At which strain along [010] under uniaxial stress does the uniaxial stress of AlGa3AsP3 (Cm) reach -1.75 GPa, within 0.30 GPa? We answer this with MACE-MPA-0 calculations in MACE. The calculations can be set up for the following settings and no others: -3, -1.5, +1.5 and +3 %.

The first run, at +1.5 %, gives 1.65 GPa.
The value so far is too high. Since more stretching needs more tensile stress, the next run uses -3 %. It gives -3.54 GPa.
The last two runs define a line that meets the target near -1.4 %. Running at -1.5 %, the nearest setting, gives -1.74 GPa.
This meets the target of -1.75 GPa within the tolerance, and the search stops.